Finding the strain along [0001] under uniaxial stress that gives TlFe3Te3 (P6_3/m) the wanted volume per atom

The aim here is to find the strain along [0001] under uniaxial stress at which the volume per atom of TlFe3Te3 (P6_3/m) reaches 21.728 Å³, within 0.010 Å³. The calculations use PBEsol in VASP 6.6.1. Only the settings -1, 0, +1 and +2 % were available for the calculations.

Our first run is at -1 %, and it comes out at 21.561 Å³. The value so far is too low. Since stretching a crystal usually gives it more volume, the next setting should lie on the side that corrects this, so we try 0 %, which gives 21.639 Å³. From the last two runs, a linear estimate gives about +1.1 %. We take the nearest available setting, +1 %, and obtain 21.731 Å³. That is close enough to the target of 21.728 Å³, and the search stops after three runs.